### Crystals that contain silicon: which one has the wanted minimum direct gap

Among 14 crystals that contain silicon, one with a minimum direct gap of 5.1 eV is sought, within 0.2 eV. The candidates are calculated one by one with TPSS in VASP 6.6.1. Geometries were taken from a PBEsol relaxation done beforehand.

Below is the mean atomic mass of each candidate, known before the search.

```
candidate	structure	mean atomic mass (u)
Si3GeO8	P3	23.7
Si3N4	P6_3/m	20.0
Si3SnO8	P3	27.6
SnSiO4	Pmn2_1	35.1
SiSn	zinc blende	73.4
SiO2	P4_2/mnm	20.0
Si2Ge2Sn	Cm	64.0
HfSiC2	P3m1	57.6
In8SiGeO16	P-1	49.0
Si9Ge	I-4m2	32.5
Mg2SiH2O5	Imm2	15.9
Si3Sn2C5	R3m	38.2
ZrSiO4	P2_1	30.6
SiGeO4	P2_1	27.5
```

The choice of candidate relies on earlier results for crystals that contain silicon. In those results, the minimum direct gap is mostly smaller where the mean atomic mass is higher.

The search starts with Si2Ge2Sn. The result is 0.5 eV.

The last result is too low. A lower mean atomic mass should help, so Si3N4 (20.0 u) is calculated. It gives 4.6 eV.

This lies below the target. Next is Mg2SiH2O5, whose mean atomic mass is lower, at 15.9 u. Its result is 5.0 eV.

The search is complete after three runs. This crystal meets the target.